We need the biaxial strain in the (111) plane that brings the mean nearest-neighbour distance of AlFe2O4 (spinel) to 1.863 Å, within 0.001 Å. Runs are made with PBEsol in VASP. The calculations cover -1.5, -0.75, 0, +0.75 and +1.5 %. No other settings are available.

Start at 0 %. Result: 1.868 Å. It is known that stretching a crystal usually moves its atoms apart. The value is too high, so -1.5 % is the next setting. It gives 1.858 Å. A straight line through the last two runs reaches the target at about -0.75 %. The nearest available setting is -0.75 %. It gives 1.863 Å. This is within the tolerance. The search ends after three runs.